**Tuning the volume per atom of Al10WMo (P312) by strain along [1-100] under uniaxial stress**

The question is which strain along [1-100] under uniaxial stress gives Al10WMo (P312) a volume per atom of 15.318 Å³, within 0.010 Å³. It was answered by calculations with PET-OMat-S in UPET. Calculations are available only at the following settings: -0.75, 0, +0.75 and +1.5 %.

Starting from 0 %, the first result is 15.385 Å³. The value so far is too high. Since stretching a crystal usually gives it more volume, the next setting to try is -0.75 %, which gives 15.320 Å³. This is within the tolerance of the target, so the search stops here after two runs.